The question is which of 12 crystals that contain tellurium reaches a density of 6.81 g/cm³, give or take 0.20 g/cm³. Each candidate gets its own PBEsol calculation in Quantum ESPRESSO. What we do know up front is the mean atomic mass of every candidate:

```
candidate    structure  mean atomic mass (u)
Na2YTe2F          Cmmm                 68.18
Mg5Te3Se2        I-4m2                 66.23
Cd4Te3Se        P6_3mc                113.93
GeSb2Te2Se2       R-3m                104.18
Mg4As2Te        P4/mmm                 53.52
Ge2Pb3Te5         R-3m                140.49
Mg6TeS5           P3m1                 36.14
ZnCdHg2Te4        Pmm2                136.17
Mg3HgTe4         P-43m                 97.99
Bi3SbTe4Se2         Cm                141.70
MgHgTeSe        P4/mmm                107.87
NbAg3Te3S          R3m                103.92
```

Earlier results for crystals that contain tellurium show that those with a higher mean atomic mass mostly have a higher density. We can use that to guide the choice. First up is Mg4As2Te: 3.60 g/cm³. Too low. Next is Cd4Te3Se, whose mean atomic mass is higher at 113.93 u, and it gives 5.77 g/cm³. Since the result is below the target, we pick ZnCdHg2Te4 with its higher mean atomic mass of 136.17 u. That gives 6.88 g/cm³. This crystal fits, and the search ends after three runs.